The question was at which strain along [0001] under uniaxial stress the density of SnGeSiC (P3m1) would reach 5.148 g/cm³, within 0.007 g/cm³. Calculations with PBEsol in VASP 6.6.1 were used to answer it. Only the settings 0, +1.2, +2.4 and +3.6 % were open to calculation.

The value obtained in the first run, at 0 %, was 5.237 g/cm³.

The current result was too high. As stretching a crystal usually lowers its density, the setting was moved to +2.4 %, where the value came out at 5.146 g/cm³. Since the value was within the tolerance, the search concluded, having required two runs in all.